Finding a crystal with a given band gap among crystals that contain zinc

The search runs over 17 crystals that contain zinc. The target band gap is 5.0 eV, within 0.1 eV. One candidate at a time gets a G0W0@PBE calculation in VASP. The structures were relaxed beforehand. That was done with PBEsol.

One thing is known in advance: the mean atomic mass. This table gives it for each candidate.

```
candidate	structure	mean atomic mass (u)
MgZnO2	I-42d	30
MgZn2O3	I-4m2	34
ZnBeS2	P3m1	35
MgZn3O4	Amm2	36
ZnCdTeSe	R3m	96
ZnBeCdTe3	P3m1	95
MgZnTl2H6	Fm-3m	50
MgZnW2O8	P2	49
MgZnHgS3	P3m1	64
Mg2ZnO3	Immm	27
MgZnTe2	R3m	86
Ca4ZnCdN4	Cmmm	39
MgZn3O4	Cm	36
MgZnO2	P-4m2	30
Zn4Te3Se	P-4m2	90
MgZnCdS3	P3m1	50
CaZn2P2	P-3m1	47
```

Earlier results for crystals that contain zinc show a trend. Those with a higher mean atomic mass mostly have a smaller band gap. We use this to guide the choice.

1. We calculate CaZn2P2 first and get 1.6 eV.
2. The value is below the target. Next comes a crystal with a lower mean atomic mass: Mg2ZnO3, at 27 u. Its result is 5.0 eV.

This meets 5.0 eV within the tolerance. So the search has found its crystal.